**Searching films that contain indium for a wanted minimum direct gap**

We looked for a crystal with a minimum direct gap of 2.039 eV, give or take 0.040 eV, among 10 films that contain indium. Candidates were calculated one by one with HSE06 in the unnamed plane-wave code.

The table below lists the mean nearest-neighbour distance of each candidate, as found in earlier calculations.

\begin{tabular}{lrrr}
\hline
candidate & crystal structure & film & mean nearest-neighbour distance (Å) \\
\hline
ZnInAsTe(11-20) & R3m & 8.6 Å & 2.54 \\
InBiO3(11-20) & R3c & 11.7 Å & 2.10 \\
ScInS2(11-20) & P6\_3/mmc & 7.3 Å & 2.58 \\
Ga2In2Te5S(010) & Cm & 4.2 Å & 2.56 \\
In2O3(11-20) & R-3c & 5.5 Å & 2.07 \\
InHgPSe(11-20) & R3m & 10.5 Å & 2.53 \\
ScInSe2(11-20) & R3m & 7.6 Å & 2.64 \\
Mg2InCuS4(100) & I-42m & 11.2 Å & 2.39 \\
In2S3(10-10) & R-3c & 7.6 Å & 2.47 \\
InAg2BS4(100) & I-4 & 8.3 Å & 2.12 \\
\hline
\end{tabular}

Since earlier results for films that contain indium show a larger mean nearest-neighbour distance mostly going with a smaller minimum direct gap, the search follows that pattern when choosing candidates.

First up is In2O3(11-20). Its minimum direct gap comes out at 2.238 eV.

The result is above the target, so the next candidate should have a larger mean nearest-neighbour distance. InAg2BS4(100), with 2.12 Å, comes out at 2.533 eV.

With InAg2BS4(100), the result moved away from the target instead of toward it. The mean nearest-neighbour distance isn't all that counts, so we go on with the search. Since that is too high, we pick Mg2InCuS4(100), whose mean nearest-neighbour distance is larger at 2.39 Å. Its result is 2.530 eV.

That is too high, so next comes a crystal with a larger mean nearest-neighbour distance: Ga2In2Te5S(010), at 2.56 Å. It gives 2.053 eV.

That matches the target of 2.039 eV, so the search ends here.